**Biaxial strain in the (001) plane and the minimum optical phonon frequency of VZn3 (Cu3Au type)**

Calculations with SevenNet-0 in SevenNet were used to find at which biaxial strain in the (001) plane the minimum optical phonon frequency of VZn3 (Cu3Au type) came to 135 cm⁻¹, within 1 cm⁻¹. The settings open to the runs were limited to -4.5, -3, -1.5 and 0 %.

The first run, at -4.5 %, gave 120 cm⁻¹. Starting from an extreme setting gave a value that was too low. With every remaining setting on one side, -3 % was tried next, and the result was 132 cm⁻¹. The direction was right, but the target was not yet reached, so -1.5 % came next and gave 139 cm⁻¹. Between the adjacent settings -3 % and -1.5 %, the result passed through 135 cm⁻¹ without either value landing within the tolerance. The recorded best was -3 %, with 132 cm⁻¹. On a straight line between the two results, the target would be reached at about -2.4 %.